### Picking out one of the films that contain magnesium by its band gap

Using VASP 6.6.1 with PBEsol, I went through 15 films that contain magnesium one at a time to find one with a band gap of 1.738 eV, within 0.100 eV.

Here is the mean nearest-neighbour distance for each candidate, taken from earlier calculations.

```
candidate	crystal structure	film	mean nearest-neighbour distance (Å)
MgZnSe2(10-10)	P6_3mc	3.5 Å	2.396
MgZnCdO3(100)	Imm2	8.3 Å	1.971
SrMgSe2(110)	P4/mmm	11.8 Å	2.791
Mg3ZnCd2Te6(010)	Cm	20.4 Å	2.714
MgAl2AgAu2(10-10)	P-3m1	15.5 Å	2.647
MgSiN2(010)	Pna2_1	9.7 Å	1.793
MgSiAs2(11-20)	P3m1	6.0 Å	2.402
MgHg2Te2S(11-20)	P3m1	6.7 Å	2.596
Mg5Si5As8P2(11-20)	–	10 Å, P at the surface	2.339
Mg2SeS(010)	Pmmn	5.3 Å	2.570
BaMgSi(100)	P4/nmm	9.2 Å	2.901
MgZnSeS(11-20)	R3m	10.0 Å	2.370
MgV2O6(010)	C2/m	3.5 Å	1.722
LuYMgAl(110)	F-43m	10.2 Å	3.080
MgSiO3(100)	C2/m	10.3 Å	1.774
```

For films that contain magnesium, previous results show the band gap is mostly smaller where the mean nearest-neighbour distance is larger. We use this to pick the next candidate. The first run is for MgSiN2(010): 2.935 eV. The result is above the target, so the next candidate should have a larger mean nearest-neighbour distance. Mg5Si5As8P2(11-20) has 2.339 Å and comes out at 0.455 eV. The last two results, joined by a straight line, point to a mean nearest-neighbour distance of about 2.057 Å. Among the candidates left, MgZnCdO3(100) is nearest, with 1.971 Å, and gives 1.004 eV. Nothing found after three runs. The goal was 1.738 eV, and the results point to a mean nearest-neighbour distance somewhere between 1.793 Å and 1.971 Å. No candidate left to try sits in that range. The nearest value came from MgZnCdO3(100), with 1.004 eV.